The aim is to find the biaxial strain in the (001) plane at which the maximum zone-centre phonon frequency without LO shift of ZrN (rock salt) reaches 497.14 cm⁻¹, within 0.80 cm⁻¹. Calculations with WC in SIESTA are used to answer this. At settings other than 0, +0.8, +1.6 and +2.4 %, no runs could be done.

Starting at 0 % gives a value of 492.86 cm⁻¹.

With the first run at the limit of the range and its value too low, only the settings on the far side were left to try. +0.8 % came next and gave 496.89 cm⁻¹. The result lies close enough to 497.14 cm⁻¹ to count as a match, and the search stopped here.